At which biaxial strain in the (001) plane does the density of Zr3HfO8 (P-4m2) reach 7.491 g/cm³, within 0.020 g/cm³? We answer this with PBE calculations in VASP. Runs can be performed at -4.5, -3, -1.5 and 0 %, but not at any intermediate setting.

A first run at -3 % gives 7.326 g/cm³. So far the value is too low. We know that stretching a crystal usually lowers its density, so the search continues with -4.5 % and obtains 7.478 g/cm³. This matches the target of 7.491 g/cm³ within the tolerance, so the search ends.